**Selecting among films with (110) faces a crystal with a prescribed ionisation energy**

Using PBE in GPAW, the ionisation energy is calculated for one candidate after another, in order to find which of 12 films with (110) faces reaches 6.0 eV within 0.1 eV.

For each candidate, the band gap has already been calculated. The values are as follows.

| candidate | crystal structure | film | band gap (eV) |
|---|---|---|---|
| Si(110) | diamond | 3.9 Å, H-capped | 2.15 |
| ZnSnSb2(110) | I-42d | 4.5 Å | 0.54 |
| InAgS2(110) | I-42d | 4.2 Å | 1.98 |
| Ba2Te3(110) | I4_1md | 9.4 Å | 0.97 |
| HfSnO4(110) | I4_1md | 7.3 Å | 2.27 |
| Cs2SnI4Br2(110) | Imm2 | 6.9 Å | 0.91 |
| AlAs(110) | – | 12 Å, As at the surface | 0.94 |
| K2SiF6(110) | Fm-3m | 11.7 Å | 6.70 |
| Mg2As2O7(110) | C2/m | 10.3 Å | 3.20 |
| PtSnSe4(110) | Imma | 5.4 Å | 0.15 |
| PbSe(110) | rock salt | 4.4 Å | 1.55 |
| AlP(110) | zinc blende | 13.6 Å | 1.09 |

Since earlier results for films with (110) faces show that a larger band gap mostly accompanies a higher ionisation energy, this relation serves as a guide in choosing among the candidates.

The first candidate is AlP(110), whose ionisation energy comes out as 5.7 eV. The value is too low. Taking PbSe(110) next, whose band gap is 1.55 eV and thus larger, gives 4.8 eV. The rule of thumb fails for PbSe(110), whose result moved away from the target. The band gap is thus not decisive on its own, and further candidates are calculated. Since the value is too low, a candidate with a larger band gap is chosen, namely HfSnO4(110) (2.27 eV). The calculation gives 7.7 eV. The last two results suggest, by a linear estimate, a band gap of about 1.85 eV. InAgS2(110) is closest among those left, at 1.98 eV. It yields 6.1 eV. The search is thus complete: this crystal meets the requirement within the tolerance.